Sought here is the strain along [100] under uniaxial stress that gives TiO2 (Pbca) a volume per atom of 10.845 Å³ within 0.005 Å³. The values come from rigid-ion Morse in LAMMPS. Sampling is restricted to -0.75, 0, +0.75 and +1.5 %, with nothing in between.

With 0 % as the starting point, the value is 10.810 Å³. Next is +1.5 %, chosen because stretching a crystal usually gives it more volume and the value so far is too low. It gives 10.880 Å³. By a linear estimate, the target lies at about +0.75 %. Running at the nearest setting, +0.75 %, yields 10.847 Å³. The target of 10.845 Å³ is met within the tolerance, and the search is complete after three runs.

Below, the runs appear in the sequence in which they were carried out.

| strain (%) | volume per atom (Å³) |
|---|---|
| 0 | 10.810 |
| 1.5 | 10.880 |
| 0.75 | 10.847 |